Target: a longitudinal speed of sound of 5.17 km/s, within 0.10 km/s. Candidates: 12 crystals that contain zinc. Method: MACE-MPA-0 in MACE, one candidate per run. For each candidate, the mean nearest-neighbour distance is known from earlier calculations. The values are as follows.

```
candidate    structure  mean nearest-neighbour distance (Å)
ZnPtO2            R-3m                                1.996
CaZnO2            C2/m                                2.115
Zn5BeO6           P31m                                1.861
YZn2Cu         Heusler                                2.842
Zn5CdSe4S2          R3                                2.439
ZnNi12Ge3        Im-3m                                2.521
MgZn5O6           P31m                                1.997
La2ZnGaNi8       P-6m2                                2.532
LaZnPO            R-3m                                2.431
Mg3Zn4CdS8          Pm                                2.394
MgZnCdHgSe4         Pm                                2.572
Zn7SeS6           Imm2                                2.366
```

Among crystals that contain zinc, those with a larger mean nearest-neighbour distance mostly have a lower longitudinal speed of sound, according to earlier results. The search uses this trend.

We start with Zn5CdSe4S2. It gives 4.28 km/s. Since the value is too low, we try CaZnO2. Its mean nearest-neighbour distance of 2.115 Å is smaller. The result is 6.23 km/s. A linear estimate from the last two results points to a mean nearest-neighbour distance near 2.291 Å. The closest remaining candidate is Zn7SeS6 (2.366 Å). Its result is 5.11 km/s. It meets the target within the tolerance. The search ends after three runs.